### Finding the pressure that gives BP (zinc blende) a chosen minimum direct gap

The aim here is to find the pressure at which BP (zinc blende) has a minimum direct gap of 3.57 eV, within 0.01 eV. The minimum direct gap was calculated with PBE in GPAW with local orbitals. Before these calculations, the structures were relaxed with a different method, PBEsol. Runs could be performed only at 0, 3, 6 and 12 GPa.

A first run at 0 GPa gives 3.47 eV. Because the first run was made at an extreme setting and its value came out too low, the search can move in one direction only. With 3 GPa, the result is 3.50 eV. A straight line through the last two runs reaches the target at about 10.0 GPa. The nearest available setting is 12 GPa, which gives 3.57 eV. This is within the tolerance of the target, and the search ends here.